**Screening crystals of space group P3m1 by density**

This part of the data set looks for a crystal among 12 crystals of space group P3m1 whose density is 4.6 g/cm³, to within 0.1 g/cm³. Candidates are calculated one after the other with LDA in CP2K.

Before any calculation of the target property, the mean atomic mass of every candidate was already available, as listed below.

| candidate | mean atomic mass (u) |
|---|---|
| Sb5AsTe3Se3 | 108.6 |
| Si4Ge7Sn | 61.6 |
| Ga6SbAs5 | 76.2 |
| Al3In2BN6 | 33.8 |
| Sb4SeS | 99.7 |
| AlGa3SbN3 | 50.0 |
| LaAlO3 | 42.8 |
| Si3Ge5 | 55.9 |
| Ga4TeSeS2 | 68.7 |
| Si3Ge3C2 | 40.8 |
| YAlBN3 | 28.1 |
| Y2GaN3 | 48.3 |

Earlier results for crystals of space group P3m1 show that those with a higher mean atomic mass mostly have a higher density, and this guided the choice of candidates. The first candidate is Ga4TeSeS2, which gives 4.8 g/cm³. Being above the target, this calls for a lower mean atomic mass. The next candidate is therefore Si4Ge7Sn, whose mean atomic mass of 61.6 u leads to 4.7 g/cm³. This crystal is therefore the one the search was looking for, found after two runs.